Calculations with PBEsol in VASP 6.6.1 were used to find the pressure at which HfW3Mo2N6 (P-3m1) has a mean nearest-neighbour distance of 2.1497 Å, within 0.0010 Å. Only the settings 0, 4, 8 and 16 GPa can be computed.

At 0 GPa, the first calculation gave 2.1767 Å. So far the result is too high. It is known that pressure usually brings the atoms closer together. The search therefore moves to 8 GPa. There the value is 2.1627 Å. From the last two runs, a linear estimate puts the target at about 15.4 GPa. The run at the nearest setting, 16 GPa, yielded 2.1498 Å. This meets the tolerance. In total, the search required three runs.